We wish to know the strain along [010] under uniaxial stress at which the volume per atom of SiGe (Pm) comes to 21.179 Å³, give or take 0.020 Å³. Calculations with Tersoff, carried out in LAMMPS, will settle the question. Runs are available at -1.6, -0.8, 0, +0.8 and +1.6 % only, so the answer must be sought among these settings.

The first run, at 0 %, gives 21.273 Å³.

Our value is too high at this stage. Since stretching a crystal usually gives it more volume, the next setting to try is −0.8 %, and it gives 21.182 Å³.

The target is reached at −0.8 %, where the value is 21.182 Å³, after two runs.